## Locating a crystal of required band gap among crystals that contain nitrogen

Problem: from 10 crystals that contain nitrogen, find a crystal with a band gap of 0.335 eV (tolerance 0.080 eV). The band gap is computed with optB88-vdW in SIESTA for one candidate at a time. Before these calculations, the structures had been relaxed with a different method, PBEsol. Known mean atomic masses of the candidates:

```
candidate   structure  mean atomic mass (u)
Zr3N4           Fd-3m                 47.10
Ta2NbCN2         P3m1                 82.47
Y2GaBN4            Pm                 39.30
WMo2N3          P-3m1                 69.63
Ta2NbN3         P-62m                 82.80
Sc2Al2InN5     I4/mmm                 32.87
NbCrMoN3         Imm2                 47.15
ScInN2           R-3m                 46.95
AlGa2N3        P6_3mc                 34.74
Nb6CN5           C2/m                 53.29
```

For crystals that contain nitrogen, earlier results suggest that a higher mean atomic mass usually comes with a smaller band gap, so the choice follows that trend.

1. The first candidate is Nb6CN5. Its band gap comes out as 0.000 eV.
2. The result is below the target. The next candidate should have a lower mean atomic mass, and ScInN2 (mean atomic mass 46.95 u) gives 1.913 eV.
3. A linear estimate places the target near a mean atomic mass of 52.18 u. The next candidate is NbCrMoN3 (47.15 u), the closest of those remaining, with a result of 0.000 eV.
4. Since the value falls short of the target, we turn to a crystal with a lower mean atomic mass, Zr3N4 (47.10 u). Its result is 0.541 eV.

After four runs, the search stops. The guiding rule, applied to the results so far, calls for a mean atomic mass between 47.10 u and 47.15 u, and no candidate that remains untried has a mean atomic mass in that interval. The nearest value was found for Zr3N4: 0.541 eV.